## Determination of the biaxial strain in the (100) plane that yields a prescribed mean nearest-neighbour distance in YSc3B2N6 (Cm)

A sequence of runs with PBEsol in VASP is carried out to identify the biaxial strain in the (100) plane at which the mean nearest-neighbour distance of YSc3B2N6 (Cm) equals 1.674 Å within 0.001 Å. The settings considered here are restricted to -3, -2, -1 and 0 %.

A first calculation at 0 % gives 1.686 Å. It is known that stretching a crystal usually moves its atoms apart. With the current value too high, the calculation was therefore repeated at -1 %, which yielded 1.682 Å. From a straight line through the two most recent results, the target is expected at about -3.0 %. The run is made at -3 %, the nearest available setting, and gives 1.675 Å. With this value, the target of 1.674 Å is met within the tolerance, so the search was ended after three runs.